### Selecting among crystals that contain aluminium by formation energy

Among 13 crystals that contain aluminium, the one with a formation energy of -2.35 eV/atom, within 0.09 eV/atom, was sought by calculating one candidate after another with PBE in the unnamed plane-wave code.

Known from earlier work, the volume per atom of each candidate appears in the table below.

| candidate | volume per atom (Å³) |
|---|---|
| Al2CuIr (Cmme) | 13.63 |
| Al3B3SbN5 (Amm2) | 13.88 |
| AlGa2In3Sb6 (Cm) | 33.17 |
| AlGaBAs3 (P3m1) | 20.33 |
| NbAl10W (P312) | 15.90 |
| TaAl2Co3 (Pmma) | 12.79 |
| AlGa2In3P6 (Cm) | 23.54 |
| TiTaAlC (P-6m2) | 14.23 |
| InAlSb2 (R3m) | 33.17 |
| Al6Sb3As2P (Cm) | 26.22 |
| ScAlO3 (cubic perovskite) | 9.68 |
| YScAlN3 (Imm2) | 11.76 |
| AlGaO3 (R-3) | 9.40 |

Since earlier results for crystals that contain aluminium mostly pair a larger volume per atom with a higher formation energy, candidates were chosen with this in mind.

1. For AlGa2In3Sb6, the first candidate, the calculated formation energy is -0.12 eV/atom.
2. To bring the value down, the search moves to a smaller volume per atom and takes TaAl2Co3 (12.79 Å³), which gives -0.44 eV/atom.
3. The value is too high, which points to a crystal with a smaller volume per atom, and AlGaO3, whose volume per atom is 9.40 Å³, yields -2.38 eV/atom.

This is the crystal that was sought, and the search ends here.